I sought the pressure at which the band gap of Y2ScAlN4 (P2/m) reaches 0.587 eV within 0.004 eV, using r2SCAN calculations in VASP. Calculations can be carried out only at the following settings: 0, 2, 4 and 6 GPa.

The initial calculation at 0 GPa resulted in 0.677 eV. Starting from an extreme setting gave a value that was too high. With every remaining setting on one side, 2 GPa was tried next, and the result was 0.646 eV. A straight line through the last two runs reaches the target at about 5.8 GPa. The nearest available setting is 6 GPa, which gave 0.589 eV. This lies within the tolerance around the target of 0.587 eV, so I ended the search after three runs.